We seek a crystal among 17 crystals of three elements with a mean nearest-neighbour distance of 3.153 Å, within 0.040 Å. The mean nearest-neighbour distance is computed for one candidate at a time. The calculations use PET-MAD-S 1.6 in UPET 0.3.1.

For every candidate, the mean atomic mass is already known. It is listed below.

| candidate | structure | mean atomic mass (u) |
|---|---|---|
| CuSbF4 | Cmmm | 44 |
| LiLaSb2 | P4/nmm | 97 |
| Zr3Ge4Sn | P3m1 | 85 |
| AlGa4Bi5 | I-4 | 135 |
| Rb2CdI4 | I4/mmm | 113 |
| MgTiB4 | P6/mmm | 19 |
| Ge5Te4S | Cm | 91 |
| SrMgCl4 | P4/mmm | 42 |
| HfPb3O8 | Immm | 77 |
| Ti5SnN6 | C2/m | 37 |
| Nb4AsP3 | Cm | 67 |
| HfWO5 | Pmm2 | 63 |
| Mg3SeS2 | P-3m1 | 36 |
| ZrHf5N6 | P-62m | 89 |
| Cd2TeSe | C2/m | 108 |
| Al5GaAs6 | P31m | 55 |
| Al2InP3 | Imm2 | 44 |

Among crystals of three elements, a higher mean atomic mass mostly goes with a larger mean nearest-neighbour distance. Earlier results show this. We use it to pick the next candidate.

We start with Mg3SeS2. The result is 2.638 Å. The value falls short of the target. We pick a higher mean atomic mass. HfPb3O8 has 77 u and yields 2.117 Å. HfPb3O8 breaks the rule of thumb. Its result moved away from the target. The mean atomic mass does not settle the matter alone. We keep searching. Since the value falls short of the target, the search turns to a crystal with a higher mean atomic mass, namely Rb2CdI4 (113 u). The result is 3.158 Å. That is the crystal we wanted. The search took three runs.